Calculations with MACE-MPA-0, run in MACE 0.3.16, were set up to find the biaxial strain in the (0001) plane at which the strain normal to the plane of GaInAsP (R3m) reached -0.5 %, give or take 0.1 %. Only a fixed set of settings was available for the simulations: -1.5, -0.75, +0.75 and +1.5 %.

At -0.75 %, the starting point, the result was 0.4 %. With the current value too high, the search drew on a basic fact: a crystal that is stretched in a plane usually gets thinner across it. Following it, the next run was made at +0.75 % and gave -0.4 %. That was close enough to -0.5 %, and the search ended after two runs.